Picking out one of the crystals of three elements by its band gap

So here's the problem: of 8 crystals of three elements, which one has a band gap of 1.20 eV, to within 0.08 eV? We'll compute the band gap one candidate at a time, with HSE03 in VASP. Before these calculations, the crystal structures had already been relaxed with PBE.

For each candidate the mean atomic mass is already available, as listed below.

| candidate | structure | mean atomic mass (u) |
|---|---|---|
| Al3As2P | P3m1 | 43.6 |
| ScInN2 | P4/mmm | 46.9 |
| Cd2TeSe | P-4m2 | 107.8 |
| Si2GeO6 | C2 | 25.0 |
| ScInO3 | R-3c | 41.6 |
| Si5SnC6 | P3m1 | 27.6 |
| HfPdSi | Pnma | 104.3 |
| ScNbO4 | P-4m2 | 33.6 |

The choice is guided by earlier results for crystals of three elements, in which a higher mean atomic mass mostly came with a smaller band gap.

1. For the first run we take HfPdSi and get 0.00 eV.
2. The result is below the target, so we pick a crystal with a lower mean atomic mass, namely Al3As2P at 43.6 u, and get 1.92 eV.
3. Since that's too high, we look for a higher mean atomic mass. For ScInN2 the mean atomic mass is 46.9 u, and the result is 1.23 eV.

That is within the tolerance, so this crystal is the one we were looking for, found after three runs.